Sifting through crystals of four elements in pursuit of a given effective hole mass

The task is to find, among 8 crystals of four elements, one with an effective hole mass of 0.16 mₑ, give or take 0.04 mₑ. Candidates are calculated one by one with r2SCAN in VASP.

Previous calculations supply the minimum direct gap of all the candidates, gathered in the table below.

```
candidate,minimum direct gap (eV)
ZnCdHg2Te4 (Pmm2),0.35
Y3GeN3O2 (Fmm2),2.91
CaHf2PbO6 (Amm2),3.85
SrHfAl2O6 (I-42m),3.71
TiGeN2O (Cc),3.06
Mg4ZnSnO6 (P-3m1),1.02
Ga8Sb2As3P3 (Pm),0.48
BeCd5Se3S3 (P3m1),1.23
```

Previous results for crystals of four elements suggest a useful rule: where the minimum direct gap is larger, the effective hole mass is mostly larger too. The search makes use of this. We start with SrHfAl2O6, which gives 1.01 mₑ. To bring the value down, the next choice has a smaller minimum direct gap: BeCd5Se3S3, at 1.23 eV, giving 0.41 mₑ. That is too high, so the next candidate should have a smaller minimum direct gap: ZnCdHg2Te4, with 0.35 eV. It gives 0.09 mₑ. A straight line through the last two results puts the target at a minimum direct gap of about 0.54 eV. The nearest of the remaining candidates is Ga8Sb2As3P3, at 0.48 eV, and it gives 0.14 mₑ. That settles it: this is the crystal that meets the target of 0.16 mₑ.